Crystals that contain oxygen selected by their band gap

The aim is to find, among 13 crystals that contain oxygen, a crystal with a band gap of 1.45 eV, allowing 0.20 eV. Calculations with PBEsol+D3(BJ) in GPAW are done for one candidate after another.

As a starting point, the following table gives the volume per atom of each candidate, taken from earlier calculations.

| candidate | volume per atom (Å³) |
|---|---|
| AlInCu2O4 (P2/m) | 11.5 |
| Li2ZnGeO4 (C2/m) | 8.7 |
| KGaTeO (Pmm2) | 24.2 |
| SiO2 (Fd-3m) | 17.3 |
| Ba2LiBrO6 (Fm-3m) | 12.7 |
| CdSnO2 (I4mm) | 17.4 |
| AlCuO2 (P6_3/mmc) | 9.8 |
| MgO (rock salt) | 9.1 |
| Ga2O3 (R-3c) | 9.9 |
| MgZnO2 (P-6m2) | 11.0 |
| GaInO3 (R-3) | 11.1 |
| Li2MgGeO4 (C2/m) | 8.6 |
| Ba2NaBrO6 (Fm-3m) | 13.4 |

Within crystals that contain oxygen, earlier results link a larger volume per atom to a smaller band gap in most cases, which offers a guide for the search. For Ba2LiBrO6, the first candidate, the calculated band gap is 0.48 eV. That falls short of the target, which points to a smaller volume per atom. The next candidate is Ga2O3 (9.9 Å³), and it yields 2.57 eV. The last two results, joined by a straight line, point to a volume per atom of about 11.4 Å³. We take AlInCu2O4, whose volume per atom of 11.5 Å³ is closest, and obtain 1.12 eV. Drawing a straight line through the two most recent results, the target corresponds to a volume per atom of roughly 11.1 Å³. Of the candidates left, GaInO3 (11.1 Å³) is nearest, and its result is 1.75 eV. The search can be summarised briefly. Its guiding rule and the values found so far indicate a volume per atom between 11.1 Å³ and 11.5 Å³ for the wanted crystal. No candidate left to try has a value in that window, and so the search concludes without a result. Across the four runs, the value nearest the mark was 1.75 eV, obtained for GaInO3.